Which of the crystals of space group R-3 has the wanted maximum zone-centre phonon frequency without LO shift

We look for a crystal among 12 crystals of space group R-3 with a maximum zone-centre phonon frequency without LO shift of 172.6 cm⁻¹, to within 20.0 cm⁻¹. Each candidate is calculated separately, using SevenNet-0+D3(BJ) in SevenNet.

The following table gives the mean nearest-neighbour distance for each candidate, as obtained in earlier calculations.

| candidate | mean nearest-neighbour distance (Å) |
|---|---|
| La2YAlO6 | 2.06 |
| LiTaO3 | 1.96 |
| ZrHf2S6 | 2.54 |
| Ba2TaBiO6 | 2.19 |
| AlGaIn2O6 | 1.97 |
| La2AlGaO6 | 2.02 |
| Li8GeO6 | 1.91 |
| La2InFeO6 | 2.11 |
| AsI3 | 2.69 |
| LiBiO3 | 2.11 |
| La2LuAlO6 | 2.05 |
| La2TiInO6 | 2.11 |

The search is guided by a trend seen in earlier results for crystals of space group R-3. Those with a larger mean nearest-neighbour distance mostly have a lower maximum zone-centre phonon frequency without LO shift.

The first candidate is La2InFeO6, and its maximum zone-centre phonon frequency without LO shift comes out as 626.2 cm⁻¹. Too high, so we choose a larger mean nearest-neighbour distance. The next candidate is AsI3 (2.69 Å), which gives 183.8 cm⁻¹. Since this matches 172.6 cm⁻¹ within the tolerance, the search ends with this crystal.